A prescribed volume per atom for FeCo2Ni (P4/mmm) and the biaxial strain in the (100) plane required to reach it

For FeCo2Ni (P4/mmm), the biaxial strain in the (100) plane is sought at which the volume per atom amounts to 11.248 Å³, with a tolerance of 0.005 Å³. Calculations with EAM in LAMMPS 22 Jul 2025 serve to find it. The settings open to calculation are restricted to -1, -0.5, 0, +0.5 and +1 %.

The first run, at 0 %, gives 11.205 Å³. Because the current result is too low and stretching a crystal usually gives it more volume, the search proceeds to +0.5 %. The value found there is 11.227 Å³.

If the last two runs are joined by a straight line, the target is reached at about +0.98 %. The nearest setting that can be used is +1 %, where the value is 11.247 Å³. With this result the target of 11.248 Å³ is reached within the tolerance, and the search is ended.